The aim of this numerical experiment is to find, among 12 crystals of space group Amm2, one whose effective hole mass is 1.516 mₑ within 0.100 mₑ. The effective hole mass is calculated with PBEsol in VASP 6.6.1, one candidate at a time. The crystal structures were taken from an earlier relaxation with PBE.

For each candidate, the minimum direct gap is already known from previous calculations, as the table shows.

```
candidate,minimum direct gap (eV)
K5LiS6,1.657
Ga4AsP3,1.037
KTi2BiO6,2.942
Ba3ZrSnPbO9,0.996
Ga4Au4TeSe6S,0.593
Ba2CaTi3O9,2.657
MgV2SiO8,0.776
MgZr4ZnO10,4.348
KScTi2O6,3.121
Ga4Tl4TeSe6S,0.519
MgZnSi4O10,4.211
Al4AsP3,1.347
```

Earlier results for crystals of space group Amm2 show that those with a larger minimum direct gap mostly also have a larger effective hole mass, and this guides the choice of the next candidate.

As the first candidate we take Ba3ZrSnPbO9. Its effective hole mass comes out at 1.148 mₑ.

To raise the value toward the target, a crystal with a larger minimum direct gap is chosen next: Al4AsP3, at 1.347 eV, which gives 0.298 mₑ.

The result for Al4AsP3 moved away from the target, contrary to the rule of thumb, so the minimum direct gap is evidently not the only factor. The search continues nonetheless. Since the result lies below the target, we turn to a crystal with a larger minimum direct gap, namely KScTi2O6 at 3.121 eV. It gives 1.706 mₑ.

The straight line through the last two results hits the target near 2.882 eV in minimum direct gap. Of the crystals left, KTi2BiO6 is nearest, with 2.942 eV. It comes out at 1.555 mₑ.

The crystal therefore matches the target within the tolerance and is the one the search was looking for.